This search addresses the strain along [001] under uniaxial stress at which SnP (rock salt) attains a Fermi velocity of 13.6 ×10⁵ m/s (tolerance 0.1 ×10⁵ m/s), using GPAW 26.7.0 at the PBE level. Runs could be performed at 0, +1.5, +3 and +4.5 % only.

A value of 13.1 ×10⁵ m/s results from the initial calculation at +3 %. Being too low, this value is followed by a second run at +1.5 %, which is needed to determine the direction of change and gives 13.6 ×10⁵ m/s. The target of 13.6 ×10⁵ m/s is thus met within the tolerance, and no further runs were required.